Crystals that contain caesium with a target band gap: a computational search

We search 10 crystals that contain caesium for a band gap of 4.274 eV, allowing a tolerance of 0.100 eV. Each candidate is treated individually with Quantum ESPRESSO 7.5 at the PW91 level. The crystal structures were relaxed beforehand with PBEsol.

The candidates and their known mean atomic mass are listed as follows.

| candidate | mean atomic mass (u) |
|---|---|
| Cs4SnTeS3 (Imm2) | 97.13 |
| CsCSN (Pnma) | 47.75 |
| CsKPtF6 (F-43m) | 53.45 |
| Cs4SnTeS3 (R3m) | 97.13 |
| CsRbSI3Br3 (R3m) | 96.76 |
| CsRbCl2 (P-3m1) | 72.32 |
| Cs2SnCl6 (Fm-3m) | 66.36 |
| Cs2SI3Br3 (R3m) | 102.03 |
| Cs2SnBr6 (Fm-3m) | 95.99 |
| Cs4SnTeS3 (Cc) | 97.13 |

Earlier results for crystals that contain caesium show that those with a higher mean atomic mass mostly have a smaller band gap. This tendency guides the choice of candidates. For the first candidate, Cs4SnTeS3 (Imm2), the calculation yields 1.872 eV. With the result too low, CsKPtF6 is selected for its lower mean atomic mass (53.45 u). Its calculated value is 2.760 eV. The result being too low, the search proceeds to CsCSN, whose mean atomic mass of 47.75 u is lower. It returns 4.259 eV. This crystal is therefore the one sought, and the search ends after three runs.